# The minimum optical phonon frequency of ZnO (wurtzite) as a function of pressure: locating a target value

This protocol describes a search for the pressure at which the minimum optical phonon frequency of ZnO (wurtzite) equals 68 cm⁻¹ within 1 cm⁻¹. All runs use PET-OMAD-S in UPET 0.3.1. Keep in mind that calculations are possible at 0, 4, 8 and 12 GPa and at no other settings.

We begin with 8 GPa, which yields 76 cm⁻¹. The result lies above the target. Since one run gives no direction, we probe at 12 GPa and get 68 cm⁻¹. This lies within the tolerance around the target of 68 cm⁻¹, so the search ends after two runs.